The aim here is to find the biaxial strain in the (001) plane at which AlGaO3 (Cm) has a volume per atom of 10.22 Å³, give or take 0.02 Å³. Each run uses PBEsol in VASP 6.6.1. Runs can be done only at 0, +0.75, +1.5 and +2.25 %, and at no other settings.

Run one is at 0 % and comes out at 10.00 Å³.

The current value is too low. It is known that stretching a crystal usually gives it more volume, so +1.5 % is the sensible next setting. It gives 10.22 Å³. Close enough to 10.22 Å³, so no further runs are needed.